### Target density of states near the Fermi level for ZnPt3 (Cu3Au type): a scan over thickness of a film with (111) faces

The target is a density of states near the Fermi level of 0.873 states/eV per atom for ZnPt3 (Cu3Au type), with a tolerance of 0.009 states/eV per atom. The setting varied is the thickness of a film with (111) faces. Each run uses PBEsol in SIESTA. Only the settings 4.5, 6.7, 8.9 and 11.2 Å were available for the runs.

The starting point is 4.5 Å. It gives 1.066 states/eV per atom. Since the first setting lies at one end of the range, a result that is too high leaves only one side open. The search moves to 6.7 Å. This run gives 0.985 states/eV per atom. The last step went the right way but not far enough. The next run is at 11.2 Å, further on. It gives 0.879 states/eV per atom. The tolerance is met, and the search stops after three runs.

The table below lists all runs described above, in the order in which they were made.

| thickness (Å) | DOS within 0.2 eV of the Fermi level (states/eV per atom) |
|---|---|
| 4.5 | 1.066 |
| 6.7 | 0.985 |
| 11.2 | 0.879 |